Using r2SCAN+D3(BJ) in VASP, I looked for the pressure at which the lattice parameter b of ZnCdSn2O4 (Imm2) equals 5.5445 Å to within 0.0030 Å. I could only run the calculations at 0, 1.5, 3 and 6 GPa, so the answer has to come from those settings.

My first run, at 0 GPa, gives 5.6024 Å. So far the value was too high. It is well established that pressure usually shortens the lattice parameters, so the next setting to try was 1.5 GPa, and it gave 5.5847 Å. A straight line through the last two runs reaches the target at about 4.9 GPa. The nearest setting available is 6 GPa, and it gives 5.5460 Å. This is within the tolerance, so the search is over.